Maximum zone-centre phonon frequency without LO shift of Si (P6_3/mmc) as a function of biaxial strain in the (0001) plane

The objective is a maximum zone-centre phonon frequency without LO shift of 504.3 cm⁻¹ for Si (P6_3/mmc), to within 1.0 cm⁻¹, by adjusting the biaxial strain in the (0001) plane. Each run is a PBEsol calculation in ABINIT. Only the following settings can be evaluated: -2.25, -1.5, -0.75 and 0 %.

The search begins at -0.75 %, which gives 511.4 cm⁻¹. Since the result exceeds the target and the direction is not yet known, a further run is made at -2.25 %, giving 524.7 cm⁻¹.

Drawing a straight line through the two most recent results gives an estimate of about +0.05 %. At 0 %, the nearest setting available, the value is 504.4 cm⁻¹. This is within the tolerance of the target, and the search ends.